The share of Ca replaced by Mg at which the lattice parameter a of CaF2 (fluorite) reaches 5.0622 Å within 0.0300 Å is sought. It is determined by PET-MAD-S 1.6 calculations with UPET 0.3.1. Runs are restricted to 0, 25, 50, 75 and 100 %, and no other settings can be used.

Starting at 50 %, the result is 5.1958 Å.
The value is too high. To find which way to go, a run at 0 % is made, giving 5.4515 Å.
From a straight line through the last two results, the target is expected at about 76 %. The run at 75 %, the nearest possible, gives 5.0622 Å.
This is within the tolerance, and the search ends.